The task is to find the thickness of a film with (110) faces that puts the band gap of AlAs (zinc blende) at 0.98 eV, with a tolerance of 0.03 eV. We calculate with RPBE, using VASP. All structures were first relaxed with PBEsol. The calculations here then started from them. The available settings are 6, 10, 14.1 and 18.1 Å. There are no runs at any other setting.

The first run is at 6 Å and gives 0.29 eV.

Too low at an extreme setting means the search can only move one way. The next run uses 14.1 Å and returns 0.86 eV.

The last step helped but fell short, so 18.1 Å next. It gives 0.97 eV.

Inside the tolerance. The search finishes after three runs.